For TaPtS4 (P2/m), the goal is a lattice parameter a of 5.5117 Å within 0.0200 Å, and the pressure that gives it is sought through r2SCAN+D3(BJ) calculations in VASP. Only the settings 0, 0.5, 1 and 2 GPa were available for the runs.

The search begins at 0 GPa, with a result of 5.6596 Å. The value so far is too high. Since pressure usually shortens the lattice parameters, the next setting is 0.5 GPa, which gives 5.5992 Å. Linear estimation from the last two runs gives about 1.22 GPa. At 1 GPa, the closest setting available, the result is 5.5473 Å. Moving in the right direction but falling short, the search continues at 2 GPa, which gives 5.4630 Å. The search ends without a match. Settings 1 GPa and 2 GPa are neighbours and their results bracket 5.5117 Å, yet both fall outside the tolerance. Of the two, 1 GPa comes closest at 5.5473 Å. Linear interpolation puts the target at about 1.42 GPa.